There are 8 crystals that contain scandium to choose from, and the goal is a band gap of 2.17 eV within 0.09 eV. Candidates are calculated in turn with RPBE in Elk. Before these calculations, the structures had been relaxed with PBE.

Every candidate has a known mean atomic mass, shown in the following table.

| candidate | structure | mean atomic mass (u) |
|---|---|---|
| Y2ScAlN4 | R-3m | 38 |
| ScPdRu | Imma | 84 |
| ScAlCl6 | R-3 | 36 |
| ScNb | WC type | 69 |
| Sc2InN3 | Immm | 41 |
| ScPdIr | Imma | 115 |
| ScAlBr4Cl2 | P-1 | 58 |
| ScGaN2 | P-4m2 | 36 |

Earlier results for crystals that contain scandium show that those with a higher mean atomic mass mostly have a smaller band gap. That guides the choice of the next candidate.

First up is ScAlCl6. Its band gap comes out at 3.08 eV.

To bring the value down, the next candidate has a higher mean atomic mass: ScAlBr4Cl2 (58 u). The result is 2.20 eV.

After two runs, the target is met by ScAlBr4Cl2 with 2.20 eV.